Finding a crystal with a wanted Young's modulus among crystals that contain nitrogen

Here we look for a crystal with a Young's modulus of 180 GPa, within 6 GPa, among 9 crystals that contain nitrogen. One candidate at a time is calculated with PET-OMat-S using UPET. Before we start, let's look at the formation energy of each candidate, as found in earlier calculations.

| candidate | formation energy (eV/atom) |
|---|---|
| Hf5NbN6 (P2/m) | −1.6827 |
| YScN2 (C2/m) | −1.8223 |
| InB4PN4 (R3m) | −0.2322 |
| Hf3Mo2N5 (R-3m) | −1.1858 |
| Al3WN4 (P2/m) | −0.7074 |
| Ga6PN5 (P3m1) | −0.3720 |
| ZrHf2MoN4 (P3m1) | −1.1554 |
| HfMoCN (Pm) | −0.6274 |
| ZrHf2VN4 (Cmmm) | −1.5873 |

Since earlier results for crystals that contain nitrogen show that a higher formation energy mostly comes with a lower Young's modulus, the formation energy gives us a hint about where to look. Starting with Hf5NbN6, the calculation yields 336 GPa. The value lies above the target. A crystal with a higher formation energy is therefore next: HfMoCN, whose formation energy is −0.6274 eV/atom. It gives 329 GPa. That is too high, so next is a crystal with a higher formation energy: InB4PN4, at −0.2322 eV/atom. It gives 121 GPa. From the last two results, a linear estimate points to a formation energy of roughly −0.3443 eV/atom. We try Ga6PN5, whose formation energy of −0.3720 eV/atom is nearest, and obtain 204 GPa. After four runs, it is time to take stock. The rule behind the search, together with the results we have, places the wanted formation energy between −0.3720 eV/atom and −0.2322 eV/atom. No candidate that is still untried lies in that range. Of everything computed, Ga6PN5 came nearest, at 204 GPa.